At what pressure does the lattice parameter a of NbC (rock salt) reach 4.4357 Å, within 0.0020 Å? We answer this with PBEsol calculations in SIESTA. Runs are limited to 0, 1.5, 3 and 6 GPa, and no intermediate settings are available.

At 3 GPa, the starting point, the result is 4.4427 Å.

So far the value is too high. It is known that pressure usually shortens the lattice parameters. The search therefore moves to 6 GPa, which gives 4.4304 Å. The target of 4.4357 Å falls between the results obtained for 3 GPa and 6 GPa, two adjacent settings, and both miss it by more than the tolerance. The search therefore ends with 6 GPa as the closest setting, at 4.4304 Å. A straight line through the two results reaches the target near 4.7 GPa.